### Selecting from crystals of two elements a crystal of given density

There are 13 crystals of two elements to choose from, and the aim is a density of 9.1 g/cm³, within 0.3 g/cm³. Each candidate's density is computed separately at the revPBE+D3(BJ) level in VASP 6.6.1.

The table below gives the mean atomic mass of each candidate, which is known in advance.

| candidate | structure | mean atomic mass (u) |
|---|---|---|
| InSe | C2/m | 96.90 |
| AlN | rock salt | 20.49 |
| InP | zinc blende | 72.90 |
| NbTe | WC type | 110.25 |
| NaCl | rock salt | 29.22 |
| BAs | Pmmm | 42.87 |
| Be2C | antifluorite | 10.01 |
| PbTe | rock salt | 167.40 |
| MnO | rock salt | 35.47 |
| HoSe | CsCl type | 121.95 |
| HfB2 | P6/mmm | 66.70 |
| KBr | rock salt | 59.50 |
| GaP | wurtzite | 50.35 |

For crystals of two elements, previous results indicate that the density tends to be higher when the mean atomic mass is higher. This tendency informs which candidate is tried.

Starting with InSe, one obtains a density of 6.4 g/cm³. As the result falls short of the target, the next candidate should have a higher mean atomic mass. HoSe, with 121.95 u, yields 9.1 g/cm³. The result agrees with the target of 9.1 g/cm³ to within the tolerance, so this crystal is the one required.